Which of these 8 crystals of space group R3m reaches an effective electron mass of 0.10 mₑ, within 0.01 mₑ? We find out by running PBE+D4 in CP2K on one candidate after another. The structures used here had already been relaxed with PBEsol. The table lists the minimum direct gap of each candidate, as known from earlier calculations.

| candidate | minimum direct gap (eV) |
|---|---|
| MgCd4Te2Se3 | 0.4 |
| Al2Ga3As5 | 0.9 |
| Zn5SeS4 | 1.6 |
| Al2Ga3P5 | 1.9 |
| AlIn3P4 | 1.1 |
| ZnSe | 1.3 |
| AlGa3As3P | 1.0 |
| Al2Ga3Sb5 | 0.4 |

The choice is guided by earlier results for crystals of space group R3m, in which those with a larger minimum direct gap mostly have a larger effective electron mass.

The first candidate, Zn5SeS4, comes out at 0.16 mₑ. Too high, so we move to a smaller minimum direct gap and try ZnSe (1.3 eV), which gives 0.10 mₑ. This crystal meets the target, and we stop after two runs.